**Screening crystals that contain oxygen by minimum direct gap**

Among 8 crystals that contain oxygen, we seek one whose minimum direct gap is 1.4 eV, to within 0.1 eV. Runs in Quantum ESPRESSO 7.5 with PBE+D3 give the minimum direct gap candidate by candidate. The geometries are those relaxed beforehand with PBE+D3(BJ).

The mean atomic mass of each candidate, known beforehand, appears below.

| candidate | mean atomic mass (u) |
|---|---|
| Ge2CO2 (I-4m2) | 37.9 |
| ZnSnO2 (P4mm) | 54.0 |
| SeO2 (Pmc2_1) | 37.0 |
| Sn2CO2 (I-4m2) | 56.3 |
| Bi2TeSeO (R3m) | 128.1 |
| HgSiO3 (C2/m) | 55.3 |
| TeO2 (Pmc2_1) | 53.2 |
| ZnSiO3 (C2/m) | 28.3 |

Earlier results for crystals that contain oxygen show a trend: as the mean atomic mass grows, the minimum direct gap mostly falls. This trend steers the choice of the next candidate. The candidate HgSiO3 goes first and gives 0.7 eV. The result stays under the target. The next candidate, Ge2CO2, has a lower mean atomic mass (37.9 u) and gives 1.4 eV. This crystal meets the target of 1.4 eV. The search ends after two runs.